We want the biaxial strain in the (001) plane that brings the density of Cu5PtSn6 (C2/m) to 8.908 g/cm³, give or take 0.020 g/cm³. Calculations with PBEsol, run in GPAW, are used to find it. The set-up allows 0, +1, +2 and +3 % only, so any answer has to come from one of these.

We begin at 0 %, which gives 9.117 g/cm³. Because stretching a crystal usually lowers its density, and the current value is too high, +1 % is the setting to try next. It gives 9.018 g/cm³. On a straight line through the last two results, the target would lie at about +2.1 %. The nearest setting to hand is +2 %. It gives 8.917 g/cm³. This meets the target of 8.908 g/cm³ to within the tolerance, and the search ends.

Summary of the runs, in chronological order:

```
strain (%),density (g/cm³)
0,9.117
1,9.018
2,8.917
```